The aim is to find the biaxial strain in the (001) plane at which LaY3Pt4Bi4 (Cm) has a volume per atom of 25.8 Å³, within 0.1 Å³. Each run is a PBEsol calculation in VASP. Calculations are limited to -1.2, 0, +1.2 and +2.4 %.

The search begins at +1.2 %, which gives 25.5 Å³. The current value is too low. Since stretching a crystal usually gives it more volume, the next run uses +2.4 %, which gives 25.8 Å³. This matches the target within tolerance. Two runs in total.